Using UPET with PET-OMat-S, we calculate the elastic constant C13 of 11 crystals of space group P-3m1, one at a time, until one reaches 96 GPa within 5 GPa. The table below lists the mean nearest-neighbour distance for every candidate, taken from earlier calculations.

| candidate | mean nearest-neighbour distance (Å) |
|---|---|
| Mn3Ga2Co6Sb | 2.4631 |
| Ti2InS3 | 2.6098 |
| NaCu4Se4 | 2.4759 |
| Ge2SnTe2Se | 2.9721 |
| MoSe2O9 | 1.8143 |
| InBi2N3 | 2.4846 |
| ZrNbC2 | 2.2928 |
| Mn2Fe | 2.5025 |
| MnCdTe2 | 2.9514 |
| Hf3TiNb2N6 | 2.2220 |
| Al2CuRu3 | 2.5700 |

Since earlier results for crystals of space group P-3m1 mostly pair a larger mean nearest-neighbour distance with a lower elastic constant C13, we choose candidates accordingly. Starting with MnCdTe2, we obtain an elastic constant C13 of 38 GPa. The result is below the target. Next is Ti2InS3, with a smaller mean nearest-neighbour distance of 2.6098 Å, giving 23 GPa. The result for Ti2InS3 moved away from the target, against the rule of thumb, so the mean nearest-neighbour distance is not all that counts. We continue the search. Since the value falls short, we try Hf3TiNb2N6, whose mean nearest-neighbour distance is smaller at 2.2220 Å. It gives 202 GPa. Drawing a straight line through the latest two results gives a mean nearest-neighbour distance of about 2.4516 Å. We calculate Mn3Ga2Co6Sb (2.4631 Å) and obtain 100 GPa. The search ends here, since this crystal is the one that matches 96 GPa.